Which of 12 crystals of space group P4/mmm has a minimum direct gap of 1.33 eV, within 0.04 eV? The minimum direct gap is calculated for one candidate at a time with PBEsol in CP2K. Structural relaxation preceded the calculations and was done with PBE.

The candidates, with their known mean atomic mass:

| candidate | mean atomic mass (u) |
|---|---|
| Sr3HfTi2O9 | 45.41 |
| Hf2SeSF4 | 68.00 |
| ScTaSn2O6 | 55.93 |
| Ba2TaAlO6 | 57.86 |
| TaInSn2O6 | 62.92 |
| LaHf2AgO6 | 69.98 |
| Sr3Ti2PbO9 | 47.32 |
| Ca2TaAlO6 | 38.41 |
| TaAlPb2O6 | 71.83 |
| ZrTiPb2O6 | 64.95 |
| Sr2TiSnO6 | 43.78 |
| Sr2TaAlO6 | 47.92 |

The choice is guided by earlier results for crystals of space group P4/mmm, in which the minimum direct gap is mostly smaller where the mean atomic mass is higher.

Starting with ZrTiPb2O6, the result is 2.13 eV. Too high, so the search turns to a higher mean atomic mass, choosing TaAlPb2O6 (71.83 u), which gives 1.35 eV. This crystal is therefore the one sought, and the search ends.